# Setting the ionisation energy of SnS2 (single layer) through the choice of biaxial strain in its plane

Which biaxial strain in its plane gives SnS2 (single layer) an ionisation energy of 6.907 eV, within 0.020 eV? Runs with PBE+D3(BJ) in VASP settle it. You can run the calculation at 0, +0.75, +1.5 and +3 %, but at no other setting.

The first run, at 0 %, gives 6.746 eV. With the starting setting at one end of the range giving too low a value, all remaining candidates lie on one side. Running +1.5 % gives 6.858 eV. The value moved toward the target without reaching it. Going further, to +3 %, gives 6.953 eV. The target 6.907 eV is bracketed by the neighbouring settings +1.5 % and +3 %, but neither result is close enough, so the search stops without a hit. +3 % is closest at 6.953 eV. Interpolating linearly yields about +2.27 %.